The search described below seeks the biaxial strain in the (0001) plane at which CdPbTeSe (R3m) has a mean nearest-neighbour distance of 2.970 Å, within 0.001 Å, with every run done with PET-MAD-S 1.6 in UPET 0.3.1. Runs are available at -1.5, -1, -0.5 and 0 % and at no other settings, which means the setting in question can only be one of these.

Starting at 0 %, the calculation gives 2.987 Å. It is known that stretching a crystal usually moves its atoms apart. With the current value too high, this pointed the search toward −0.5 %, and the run there gave 2.981 Å. Drawing a straight line through the two most recent points puts the target at roughly −1.42 %, and the run at −1.5 %, the nearest available setting, yields 2.970 Å. This lies within the tolerance, so the search ends here after three runs.

The following table gathers these runs, ordered as they were performed.

```
strain (%)  mean nearest-neighbour distance (Å)
0                                         2.987
−0.5                                      2.981
−1.5                                      2.970
```